# Searching crystals that contain zinc for a target band gap

We look for a band gap of 4.1 eV, within 0.1 eV, among 10 crystals that contain zinc. One crystal is calculated at a time. The method is PBEsol, and the program is SIESTA 5.4.2.

Earlier calculations give the formation energy for every candidate. They are listed here.

```json
[
  {"candidate": "RbKZn2F6 (P4/mmm)", "formation energy (eV/atom)": -2.713},
  {"candidate": "ZnPd (P4/mmm)", "formation energy (eV/atom)": -0.670},
  {"candidate": "Mn3Zn2Cd (Cmmm)", "formation energy (eV/atom)": 0.148},
  {"candidate": "ZnNiS4 (P2_1/c)", "formation energy (eV/atom)": -0.536},
  {"candidate": "Ba2ZnBiP (Ima2)", "formation energy (eV/atom)": -0.835},
  {"candidate": "ZnPb4Se5 (I-4m2)", "formation energy (eV/atom)": -0.327},
  {"candidate": "ZnGa4CdO8 (F-43m)", "formation energy (eV/atom)": -1.913},
  {"candidate": "Zn2Cd2HgSe4S (Cm)", "formation energy (eV/atom)": -0.519},
  {"candidate": "MgZn3O4 (R-3m)", "formation energy (eV/atom)": -1.968},
  {"candidate": "ZnPdPb2O6 (R3)", "formation energy (eV/atom)": -0.913}
]
```

Among crystals that contain zinc, a higher formation energy usually goes with a smaller band gap. The search uses this to pick the next candidate. Candidate one is ZnPb4Se5. Its calculated band gap is 0.4 eV. This is too low. So a crystal with a lower formation energy is next: RbKZn2F6, with -2.713 eV/atom. It gives 4.1 eV. The search is complete after two runs. This crystal meets the target.